**Candidates from crystals that contain nickel with a required volume per atom**

This search goes through 9 crystals that contain nickel to find one with a volume per atom of 11.342 Å³ within 0.100 Å³. The calculations use PBEsol in the unnamed code, one crystal at a time. Known values of the mean atomic mass for the candidates are collected in this table.

```
candidate,structure,mean atomic mass (u)
InNi3,I4/mmm,72.72
Ni3Ag2Sn2,Cm,89.89
MnFeCo2Ni4,Pmm2,57.93
MnFeNiPt5,Immm,143.11
Co3Ni3W2,Pmmm,90.07
MnNi6Pt,Pmm2,75.27
AlNiBN,P4/nmm,27.62
Ni5GeAs,P4/mmm,63.00
NiIrW2,Pmmm,154.65
```

Earlier results for crystals that contain nickel show that those with a higher mean atomic mass mostly have a larger volume per atom. This guides the choice of the next candidate. The first candidate is MnFeNiPt5, and its volume per atom comes out as 13.925 Å³. That is above the target, so we choose Co3Ni3W2, whose mean atomic mass of 90.07 u is lower. It gives 11.373 Å³. Since this is within the tolerance of the target, no further crystals need to be examined.